To find which of 11 crystals that contain lanthanum reaches an elastic constant C12 of 77 GPa within 6 GPa, the elastic constant C12 is calculated for one candidate after another with SevenNet-l3i5 in SevenNet.

Candidates and their formation energy, from prior calculations:

| candidate | formation energy (eV/atom) |
|---|---|
| KLaTi2O6 (Fm-3m) | −3.0027 |
| RbLaZr2S6 (P4/mmm) | −1.5713 |
| LaY2TiO6 (P3m1) | −3.1728 |
| LaGd2YO6 (P3m1) | −3.4376 |
| La3YO (Pm-3m) | −1.1075 |
| La2TiRuO6 (P4/mmm) | −2.6052 |
| LiLaRu2O6 (P4/mmm) | −1.6009 |
| LiLaTi2O6 (P4/mmm) | −3.0085 |
| KLaSn2O6 (P4/mmm) | −2.1201 |
| NaLaZr2O6 (P4/mmm) | −3.0860 |
| LaY2ScO6 (P3m1) | −3.3981 |

For crystals that contain lanthanum, previous results link a higher formation energy to a lower elastic constant C12 in most cases, which informs the next choice.

Starting with LaY2ScO6 gives an elastic constant C12 of 158 GPa. Too high. The next choice is KLaSn2O6, whose formation energy is higher at −2.1201 eV/atom. It yields 77 GPa. The target value 77 GPa is met by this crystal, and the search stops.